# Search among crystals that contain selenium for a target minimum direct gap

To find which of 10 crystals that contain selenium has a minimum direct gap of 0.28 eV within 0.06 eV, I calculated the candidates one by one with PBE in FLEUR. The structures used here are those obtained from an earlier relaxation with PBEsol.

For all candidates, the mean atomic mass is known beforehand. The values are listed below.

| candidate | mean atomic mass (u) |
|---|---|
| Zn4TeSeS2 (P3m1) | 67 |
| Y2TeSe2 (I-4m2) | 93 |
| Sr3GeSe4 (Pm-3m) | 81 |
| MgZnSe2 (P3m1) | 62 |
| Cd2TeSe (P3m1) | 108 |
| Mg2Zn2TeSe3 (R3m) | 68 |
| LiCoSe2 (R-3m) | 56 |
| MgCdHgSe3 (P3m1) | 96 |
| Mg2SeS (R3m) | 40 |
| Zn2CdSeS2 (P3m1) | 64 |

In earlier results for crystals that contain selenium, the ones whose mean atomic mass is higher mostly have a minimum direct gap that is smaller. This trend, which I apply only within crystals that contain selenium, guided the choice. The first candidate is Zn2CdSeS2, whose minimum direct gap comes out as 1.36 eV. To bring the result down, I turned to Y2TeSe2, which has a higher mean atomic mass of 93 u. Its result is 0.69 eV. Because this is too high, I picked Cd2TeSe next, with a higher mean atomic mass (108 u). The calculation yields 0.26 eV. The search therefore ends here, with this crystal as the one sought.